Among 12 crystals that contain arsenic, we looked for a band gap of 1.8 eV to within 0.1 eV, calculating one candidate at a time with HSE06 in the unnamed plane-wave code. We did not relax the structures again. They had been relaxed earlier with r2SCAN.

For each candidate, the mean atomic mass was known beforehand:

```
candidate           mean atomic mass (u)
BAs (zinc blende)                   42.9
Ga6AsN5 (Cm)                        46.9
In6As5P (P3m1)                      91.2
AlIn2Sb2As (P3m1)                   95.8
Ga3InSb2As2 (P3m1)                  89.7
Al2Ga2InAs5 (Imm2)                  68.3
Ga2InAs2P (P3m1)                    72.5
AlIn4As5 (R3m)                      86.1
Al3Ga2As5 (R3m)                     59.5
Sc4InBAs6 (P3m1)                    62.9
ZrPd7As2 (I4/mmm)                   98.6
Al4CdAs4Te (R3m)                    64.8
```

Among crystals that contain arsenic, a higher mean atomic mass had mostly gone with a smaller band gap in earlier results, and we chose candidates accordingly. We started with Al4CdAs4Te, which gave 1.4 eV. The value was below the target. We moved to a lower mean atomic mass and took Al3Ga2As5 (59.5 u), which gave 1.9 eV. The result was within the tolerance, and the search ended with this crystal.